Matching a wanted density within crystals of three elements

Among 12 crystals of three elements, we look for a density of 4.8 g/cm³ within 0.2 g/cm³, calculating one candidate after another with PET-OMAD-S in UPET. The mean atomic masses of the candidates, known in advance, are:

```
candidate                 mean atomic mass (u)
Cu2IBr (P-4m2)                            83.5
PdRuGe2 (Pmc2_1)                          88.2
Y3ScCu4 (Im-3m)                           70.7
Ti2Nb3N5 (R-3m)                           44.4
MgTiB4 (Pmmm)                             19.2
Ge3Sn3N8 (R3)                             49.0
BaTiO3 (P4mm)                             46.6
KNbO3 (cubic perovskite)                  36.0
ZnAl4Pd (I422)                            46.6
Cd4Te3S (Cm)                             108.1
ZrGeO4 (I-4m2)                            38.0
Ta4MoC5 (C2/m)                            88.0
```

For crystals of three elements, earlier results link a higher mean atomic mass to a higher density in most cases. Candidates are picked with this in mind.

1. The calculation for Cu2IBr, the first candidate, yields a density of 5.8 g/cm³.
2. To bring the value down, the next candidate has a lower mean atomic mass. This is Y3ScCu4 at 70.7 u, giving 6.1 g/cm³.
3. With Y3ScCu4, the result moved away from the target despite its mean atomic mass. The mean atomic mass is therefore not all that counts, and we continue. Since the value is above the target, we turn to Ge3Sn3N8, with a lower mean atomic mass of 49.0 u. It returns 6.2 g/cm³.
4. Ge3Sn3N8 did not follow the expected trend: its result lies further from the target. Other factors besides the mean atomic mass matter, and the search continues. Since the value is above the target, we turn to KNbO3, with a lower mean atomic mass of 36.0 u. It returns 4.7 g/cm³.

The result is close enough to 4.8 g/cm³, and this crystal completes the search.